We search for the biaxial strain in the (0001) plane at which the mean nearest-neighbour distance of La3YO6 (P3m1) reaches 2.373 Å within 0.001 Å, using PET-MAD-S 1.6 calculations in UPET. The available settings are limited to -0.5, 0, +0.5 and +1 %.

Our starting point is +0.5 %, with a result of 2.380 Å. We know that stretching a crystal usually moves its atoms apart. As the present value is too high, the search continues with −0.5 % and obtains 2.372 Å.

This lies within the tolerance of the target, and the search ends here. We interpolate between the calculated points and find that exactly 2.373 Å lies near −0.375 %.